The workflow varies the share of S replaced by Se for Na2S (antifluorite). It stops when the calculated density is within 0.04 g/cm³ of 1.92 g/cm³. All runs use PET-MAD-S 1.6+D3(BJ) in UPET. Only the settings 0, 25, 50, 75 and 100 % are available for runs.

At 25 %, the first run gives 2.16 g/cm³.
The target is lower than this result. A second point is needed to find the direction. At 75 %, the value is 2.57 g/cm³.
The change moved the value away from the target. The next run therefore goes the other way, to 0 %. It gives 1.94 g/cm³.
This value lies within the tolerance. The search is complete after three runs.